# Finding the biaxial strain in the (0001) plane that gives WMoTeS3 (P3m1) a chosen mean nearest-neighbour distance

For WMoTeS3 (P3m1), the question is at which biaxial strain in the (0001) plane the mean nearest-neighbour distance reaches 2.4829 Å, within 0.0020 Å. Calculations with PBE+D3(BJ) in VASP answer it one run at a time. The calculations can only be carried out at a fixed set of settings, namely -3, -1.5, 0, +1.5 and +3 %.

The first run, at 0 %, gives 2.4612 Å.
It is known that stretching a crystal usually moves its atoms apart. Because the result obtained so far is too low, the next run uses +3 %, and it yields 2.4823 Å.
This is close enough to the target of 2.4829 Å, so the search stops after two runs.